Finding the share of Os replaced by Fe at which In3Os (P4_2/mnm) reaches a set lattice parameter c

I want the share of Os replaced by Fe that brings the lattice parameter c of In3Os (P4_2/mnm) to 7.16 Å, within 0.01 Å, and I find it through r2SCAN calculations in VASP. Runs are possible at 0, 25, 50 and 100 %, and at no settings outside this list.

My first run is at 50 % and gives 7.28 Å. The value is above the target. With a single run I cannot tell which direction lowers it, so I try 0 % next and get 7.36 Å. The last change made things worse, so I switch to 100 % on the opposite side. The result is 7.16 Å. With that, the target is met and no further runs are needed.

Below is the full list of runs described above, from first to last.

```
share replaced (%)  c (Å)
50                   7.28
0                    7.36
100                  7.16
```